At which biaxial strain in the (001) plane does the electron mean free path at 300 K of NaAg2 (cubic Laves) come to 26.32 nm, within 0.06 nm? We run PBEsol calculations in the unnamed code to find out. We restrict the search to 0, +0.5, +1 and +1.5 %, since the setup allows runs at these settings only.

We start at 0 % and get 27.14 nm.

At the outermost setting the first run gives a value that is too high. The remaining candidates all lie on one side, and the next run, with +1 %, gives 26.35 nm.

The value is close enough to 26.32 nm, so no further runs follow.